Determining the biaxial strain in the (001) plane that yields a target density in Co3Cu3Pt2 (P4mm)

This section seeks the biaxial strain in the (001) plane for which Co3Cu3Pt2 (P4mm) attains a density of 12.681 g/cm³, allowing a deviation of 0.010 g/cm³. The density is calculated with SevenNet-l3i5 using SevenNet 0.13.0. Runs were possible at -3, -2, -1 and 0 % only, and the discussion below is confined to these settings.

The search begins at -3 %, where the result is 12.902 g/cm³. At -2 %, the calculation gives 12.827 g/cm³. This setting was selected because the preceding value was too high and because stretching a crystal usually lowers its density.

The straight line defined by the last two results crosses the target at roughly -0.1 %. The run at 0 %, the nearest setting, gives 12.682 g/cm³. This lies within the tolerance, and the search therefore ends after three runs.